**Search over thickness of a film with (10-10) faces for a specified band gap of CdS (wurtzite)**

Using PBE in Quantum ESPRESSO, runs on CdS (wurtzite) are made at several values of thickness of a film with (10-10) faces until the band gap comes to 1.944 eV, within 0.030 eV. Only the settings 3.6, 7.3, 10.9 and 14.6 Å were available for the calculations.

At 7.3 Å, the result was 1.588 eV.

As the value is too low and the direction is not yet known, a second point was calculated at 3.6 Å. The result was 1.940 eV. This result falls within the accepted tolerance around the target of 1.944 eV. No further setting was tested.